Locating the biaxial strain in the (0001) plane at which Zn2Cd4Se5S (P3m1) reaches a set mean nearest-neighbour distance

For Zn2Cd4Se5S (P3m1), which biaxial strain in the (0001) plane brings the mean nearest-neighbour distance to 2.501 Å, within 0.001 Å? Each trial is a Stillinger-Weber calculation in LAMMPS. The available settings are -1.5, -1, -0.5 and 0 %. There are no runs at any other setting.

At 0 %, the result is 2.512 Å. The value so far is too high. Since stretching a crystal usually moves its atoms apart, the next setting to try is -0.5 %, on the side that this points to. It gives 2.509 Å.

A straight line through the last two runs reaches the target at about -1.83 %. The nearest available setting is -1.5 %, which gives 2.501 Å. This lies within the tolerance of the target, and the search is done.